Among 13 crystals of space group Cm, the aim is a maximum atomic spin moment of 1.2 μB within 0.1 μB. Candidates are calculated one after another with rev-vdW-DF2 in VASP 6.6.1.

Known values of volume per atom, from earlier calculations, are collected in the table below for all candidates.

```
candidate	volume per atom (Å³)
CuSn7O8	18.0
MnBePCl	19.3
MnMoAs2Cl2	19.4
CrMoN3F3	14.6
CdNiGe2O4	12.4
Co2NiBrCl5	20.5
CuGeO2	11.7
Ni3BrCl5	20.1
Mn2AsPS6	20.0
MgCuO2	11.1
MnNiI2Cl2	25.7
MnBeSbCl	20.6
AlCo	11.9
```

Among crystals of space group Cm, a larger volume per atom has mostly gone with a larger maximum atomic spin moment in earlier results, and the search uses this as a guide.

For Mn2AsPS6, the first candidate, the result is 3.6 μB. Since the result is too high, the next candidate has a smaller volume per atom. CdNiGe2O4, with 12.4 Å³, gives 1.2 μB. Since the result falls within the tolerance of the target, this crystal is the answer and the search ends.